For CaZn2 (Imma), the pressure required for a lattice parameter a of 4.484 Å within 0.003 Å is located by successive PBEsol runs in VASP 6.6.1. Calculations are available only at the following settings: 0, 1, 2 and 3 GPa.

At 0 GPa, the initial calculation yields 4.508 Å.

The current value is too high. Since pressure usually shortens the lattice parameters, the next run uses 1 GPa and gives 4.484 Å. With 4.484 Å at 1 GPa, the search ends after two runs.